### Searching films with (110) faces that contain phosphorus for a given electron affinity

This page records a search among 13 films with (110) faces that contain phosphorus for an electron affinity of 4.38 eV (tolerance 0.03 eV). Each candidate was calculated individually with PBEsol as implemented in VASP 6.6.1.

The following table lists the band gap of each candidate, taken from earlier calculations.

| candidate | crystal structure | film | band gap (eV) |
|---|---|---|---|
| In2AsP(110) | – | 9 Å, P at the surface | 0.888 |
| Sr2InPO6(110) | Fm-3m | 10.9 Å | 0.241 |
| MgSiP2(110) | I-42d | 12.2 Å | 1.132 |
| ZnSnP2(110) | I-42d | 8.0 Å | 0.628 |
| AlGaInP3(110) | C222_1 | 5.3 Å | 1.037 |
| AlInP2(110) | I-42d | 8.0 Å | 1.399 |
| CdSnP2(110) | I-42d | 4.2 Å | 1.321 |
| BPC2(110) | – | 11 Å, B at the surface | 0.372 |
| In5Sb3P2(110) | – | 12 Å, P at the surface | 0.312 |
| Ga3AsP2(110) | Cmc2_1 | 7.6 Å | 1.587 |
| GaP(110) | zinc blende | 3.9 Å | 1.760 |
| Ga2AsP(110) | I-42d | 9.8 Å | 0.747 |
| AlP(110) | zinc blende | 11.6 Å | 1.133 |

Among films with (110) faces that contain phosphorus, a larger band gap has in earlier results mostly gone together with a smaller electron affinity, and the search makes use of this. A first calculation on AlGaInP3(110) yields 3.51 eV. The next candidate is Sr2InPO6(110), selected for its smaller band gap of 0.241 eV, since the previous value was too low. Its result is 5.02 eV. The last two results define a straight line. It reaches the target at a band gap of about 0.578 eV. Among those left, ZnSnP2(110) is closest, at 0.628 eV, and gives 4.53 eV. Linear estimate from the last two points: target at a band gap of about 0.746 eV. Closest remaining candidate: Ga2AsP(110), at 0.747 eV. Result: 4.36 eV. This crystal meets the target within the tolerance and is the one sought.